Adjusting share of Ge replaced by Si to reach a target lattice parameter c in NiPd3Pt2Ge3 (Pm)

This section finds the share of Ge replaced by Si at which the lattice parameter c of NiPd3Pt2Ge3 (Pm) comes to 6.417 Å, within 0.008 Å, using calculations with r2SCAN in VASP 6.6.1. Calculations are available only at 0, 33.3, 66.7 and 100 %.

Starting at 0 %, the result is 6.549 Å. At the first setting, which lies at the edge of the range, the value was too high. The search continues on the only side left, with 33.3 %, and the result is 6.504 Å. The last two runs, joined by a straight line, point to about 98 %. The nearest setting on offer is 100 %. It gives 6.387 Å. Since the target falls between the values at 33.3 % and 100 %, a run is made at 66.7 %, which lies in between. It gives 6.414 Å. The result is within the tolerance, and with that the search is complete after four runs.